## Pressure as a control parameter for the density of ScAl2InN4 (P3m1)

The density of ScAl2InN4 (P3m1) was calculated with the unnamed code at the PBE level for several values of the pressure, until a value of 4.49 g/cm³ was reached within 0.01 g/cm³. Only the settings 0, 3, 6 and 9 GPa could be sampled in the calculations.

A first run at 0 GPa gave 4.33 g/cm³. The value obtained so far was too low. Since pressure raises the density, the search moved to 3 GPa, which gave 4.42 g/cm³.

A straight line through the last two runs reaches the target at about 5.3 GPa. The nearest available setting, 6 GPa, gave 4.49 g/cm³. This is within the tolerance, and the search was therefore ended.